### Locating a crystal with a specified band gap among crystals of space group R3m

Among 9 crystals of space group R3m, a crystal with a band gap of 4.2 eV, within 0.1 eV, was sought. Candidates were calculated one after another with PBEsol+D3 in SIESTA.

Earlier calculations had provided the volume per atom for every candidate. These values are given in the following table.

```
candidate  volume per atom (Å³)
Ga2TeSe                    26.9
Hg5Se2S3                   26.5
Mg5Se2S3                   23.9
MgZnSe2                    24.1
NaHO                        9.5
ZnSnSe2                    25.9
GaInSb2                    31.5
InSbSe3                    25.1
Al2O3                       9.1
```

Earlier results for crystals of space group R3m showed that those with a larger volume per atom mostly had a smaller band gap, and this guided the choice of candidates.

The calculation for Mg5Se2S3, the first candidate, gave 2.7 eV. As the result lay below the target, NaHO was taken next for its smaller volume per atom of 9.5 Å³, and it gave 3.5 eV. To bring the value up, the search moved to a smaller volume per atom: Al2O3, with 9.1 Å³, gave 4.2 eV. This was the crystal that had been sought, and the search ended there.